**CrSi2 (P6_422) and the strain along [0001] under uniaxial stress needed for a target volume per atom**

We look for the strain along [0001] under uniaxial stress that brings the volume per atom of CrSi2 (P6_422) to 12.033 Å³, within 0.010 Å³, using PBE calculations in VASP. Only the settings -1.2, 0, +1.2 and +2.4 % are available for calculation.

We start at +1.2 % and obtain 11.958 Å³. The value so far is too low. Since stretching a crystal usually gives it more volume, the next run moves to +2.4 %, which gives 12.039 Å³. This one is within the tolerance, and the search finishes.